The aim here is to find the share of S replaced by O at which Sn4Te2Se3S3 (Pm) has a formation energy of −0.39 eV/atom to within 0.02 eV/atom. We address this with rev-vdW-DF2 in VASP. Runs are available at 0, 33.3, 66.7 and 100 % and at no other settings.

The first run, at 66.7 %, gives −0.50 eV/atom. The result is below the target, but from one run the direction to take is unclear. A run at 100 % gives −0.62 eV/atom. Following a straight line through the two most recent runs, we expect the target around 36 %. At 33.3 %, the nearest available setting, we obtain −0.39 eV/atom. This is within the tolerance of the target value, so the search ends here after three runs.